Our aim was to identify, among 10 crystals of space group I4/m that contain oxygen, a crystal with a volume per atom of 13.2 Å³ to within 0.1 Å³. Each candidate's volume per atom was calculated in turn with PBE in VASP. Below, each candidate appears with its mean atomic mass, which was available from the outset.

| candidate | mean atomic mass (u) |
|---|---|
| Ca2TiRuO6 | 32.5 |
| NbRuPb2O6 | 70.4 |
| La2SnPbO6 | 70.0 |
| Sr2PdIrO6 | 57.0 |
| MgCd2MoO6 | 44.1 |
| ZrHfCd2O6 | 59.1 |
| TiRuPb2O6 | 65.9 |
| Ca2TaFeO6 | 41.3 |
| Ba2CaWO6 | 59.5 |
| Sr2CoReO6 | 51.6 |

Within crystals of space group I4/m that contain oxygen, earlier results show the mean atomic mass and the volume per atom rising together for the most part, with a higher mean atomic mass mostly meaning a larger volume per atom, and this informed the order of the search.

A first calculation, for Sr2CoReO6, yielded a volume per atom of 12.6 Å³. The result was too low. We therefore chose a candidate with a higher mean atomic mass, Sr2PdIrO6 with 57.0 u, and obtained 13.3 Å³. This is the crystal that was sought, so the search ended here after two runs.